Using PBE in VASP 6.6.1, we will search for the biaxial strain in the (100) plane at which the density of MnCoPd2 (Pmmm) comes to 9.48 g/cm³, allowing a deviation of 0.02 g/cm³. In this tutorial, the only settings we can run are -1.2, 0, +1.2 and +2.4 %.

Our first try is at 0 %, and it gives 9.63 g/cm³. So far the value is too high. Since stretching a crystal usually lowers its density, the next setting should lie on the side this points to, so we try +2.4 %. It gives 9.33 g/cm³. From the last two runs, a linear estimate puts the target at roughly +1.2 %. We take +1.2 %, the nearest available setting, and obtain 9.48 g/cm³. Since this lies within the tolerance, no further runs are needed.

To keep track of what we did, the next table gathers each run in the order it was made.

\begin{tabular}{lr}
\hline
strain (\%) & density (g/cm³) \\
\hline
0 & 9.63 \\
2.4 & 9.33 \\
1.2 & 9.48 \\
\hline
\end{tabular}